Our aim is a change in volume per atom of −2.051 % for CoCuAg2 (Pmm2), within 0.200 %, by choosing the pressure. We find the right setting through PBEsol calculations done with VASP. Calculations can be run only at the settings 3, 6, 9 and 12 GPa.

We begin at 6 GPa, which gives −3.703 %.

The value is below the target. With only one run we cannot yet tell the direction, so we try 9 GPa next, which gives −5.271 %.

Fitting a straight line to the last two points, we expect the target at roughly 2.8 GPa. The closest available choice, 3 GPa, yields −1.962 %.

Since this falls within the tolerance, the search ends after three runs.